Adjusting biaxial strain in the (001) plane to reach a target strain normal to the plane for Pt2SiSn (Pmn2_1)

This section determines the biaxial strain in the (001) plane for which the strain normal to the plane of Pt2SiSn (Pmn2_1) is 1.99 % within 0.20 %. All runs use r2SCAN in VASP 6.6.1. Runs are available at -2, -1, +1 and +2 % and at no intermediate or further settings.

A first run at +2 % results in -2.14 %. Because a crystal that is stretched in a plane usually gets thinner across it, a value that is too low indicates which side to search. The next setting was +1 %, and the result was -1.02 %. A linear estimate from the last two results gives about -1.7 %. The closest setting that can be used is -2 %, and it gives 2.02 %. The result is within the tolerance, which ends the search. In total, three runs were needed.